We searched 12 crystals that contain hydrogen for a volume per atom of 20.323 Å³ within 0.500 Å³, running LDA in SIESTA 5.4.2 on one candidate at a time. For guidance, the mean atomic mass was already available for every candidate, as listed.

| candidate | mean atomic mass (u) |
|---|---|
| Li3Ag3H5Br (P3m1) | 35.78 |
| SnH2 (I4/mmm) | 40.24 |
| Na2CaH2Cl2 (P4/mmm) | 22.71 |
| NaZnHI2 (Pmmm) | 68.64 |
| Ag2PtH2 (Immm) | 82.57 |
| CuBiH4 (Cmmm) | 46.09 |
| Ti4H5 (P-42m) | 21.83 |
| SrHBr (P4/nmm) | 56.18 |
| BiH3 (ReO3 type) | 53.00 |
| BaHfH6 (C2/m) | 40.23 |
| LiH (rock salt) | 3.97 |
| TaNbH2S6 (R3) | 46.82 |

For crystals that contain hydrogen, a higher mean atomic mass had mostly come with a larger volume per atom in earlier results, so the search followed that trend. For the first candidate, SnH2, the volume per atom came out as 12.022 Å³. The value fell short of the target, so we moved to a higher mean atomic mass and took NaZnHI2 (68.64 u), which gave 23.126 Å³. A linear estimate from the last two results gave a mean atomic mass of about 61.47 u. The closest remaining candidate was SrHBr (56.18 u), which gave 20.085 Å³. It met the target of 20.323 Å³, so no further crystals were examined.